Among 12 crystals of space group P-1 that contain oxygen, which one has a transverse speed of sound of 3.535 km/s, within 0.040 km/s? MACE-MPA-0+D3(BJ) calculations in MACE 0.3.16 are run for one candidate at a time. From earlier calculations, the candidates have the following values of volume per atom.

| candidate | volume per atom (Å³) |
|---|---|
| CaAl2Ga2O7 | 13.1 |
| HfSi2GeO8 | 9.3 |
| Ga8GeSnO16 | 11.5 |
| Na4Zn2GeSnO8 | 11.1 |
| Ba2Sr2Zr3HfO12 | 14.5 |
| Na2ZnSnO4 | 11.6 |
| In8SiGeO16 | 13.4 |
| Te3SeO12 | 11.6 |
| Hf2SiGeO8 | 10.4 |
| TeSe3O12 | 10.9 |
| Ba2Sr2ZrHf3O12 | 14.3 |
| NbAsO4 | 13.7 |

For crystals of space group P-1 that contain oxygen, earlier results indicate that the transverse speed of sound is mostly lower where the volume per atom is larger. The search uses this to decide which candidate to try.

The search starts with Hf2SiGeO8. The result is 3.847 km/s. That is too high. So the next candidate has a larger volume per atom: Ga8GeSnO16, with 11.5 Å³. It gives 3.481 km/s. By a straight line through the two latest results, the target lies near a volume per atom of 11.3 Å³. Na4Zn2GeSnO8 is closest among the rest, at 11.1 Å³, and gives 3.530 km/s. That matches 3.535 km/s. Search done after three runs.